The question here is the strain along [001] under uniaxial stress at which the band gap of Al2InBN4 (P-42m) comes to 3.44 eV, within 0.01 eV. It is answered by calculations with GLLB-SC in GPAW 26.7.0. All structures used here had first been relaxed with PBEsol. Calculations can be done at -2, -1, 0, +1 and +2 % and at no other setting.

At 0 %, the first run gives 3.40 eV. The value is too low. Since a single run does not show the direction, a second one follows at -1 % and gives 3.36 eV. A straight line through the last two runs reaches the target at about +1.0 %. The nearest setting available is +1 %, which gives 3.44 eV. The result lies close enough to 3.44 eV, so the search stops after three runs.